This search aims to identify, among 13 films with (10-10) faces that contain nitrogen, one whose ionisation energy equals 5.70 eV within 0.08 eV. The ionisation energy of each candidate is computed individually with PBE in CP2K. The crystal structures had been relaxed with PBEsol beforehand.

The table below lists the band gap of each candidate, as obtained in earlier calculations.

```
candidate          crystal structure                    film  band gap (eV)
Sc2Al3InN6(10-10)               P31m                   4.9 Å           1.62
ScAlN2(10-10)                   R-3m                   5.3 Å           0.45
Ga2InN3(10-10)                     –  8 Å, In at the surface           0.32
ScGa2N3(10-10)                     –  8 Å, Sc at the surface           1.45
GaN(10-10)                  wurtzite                   8.3 Å           1.66
ZrCdN2(10-10)                   R-3m                   3.8 Å           0.21
Sc2InN3(10-10)                 P-3m1                   8.4 Å           0.25
BN(10-10)                   wurtzite                   6.6 Å           4.58
ScAl3In2N6(10-10)               P31m                  14.8 Å           1.72
Sc2AlGa3N6(10-10)               P31m                   4.9 Å           1.52
AlN(10-10)                  wurtzite                  16.2 Å           2.84
AlGa2N3(10-10)                     –  8 Å, Al at the surface           1.81
Sc2GaN3(10-10)                 P-3m1                   5.4 Å           1.99
```

Earlier results for films with (10-10) faces that contain nitrogen show that those with a larger band gap mostly have a higher ionisation energy. This guides the choice of candidates. Beginning with ScAl3In2N6(10-10), the calculation yields an ionisation energy of 5.36 eV. To bring the result up, a candidate with a larger band gap is needed. The next calculation is for Sc2GaN3(10-10), with a band gap of 1.99 eV, and gives 5.22 eV. The value for Sc2GaN3(10-10) lies further from the target than before, although the rule of thumb suggested otherwise. Factors other than the band gap therefore play a role. The search is continued. Because the result lies below the target, the choice falls on a crystal with a larger band gap, namely AlN(10-10) (2.84 eV). The calculated value is 5.73 eV. The crystal thus meets the target of 5.70 eV, and the search concludes.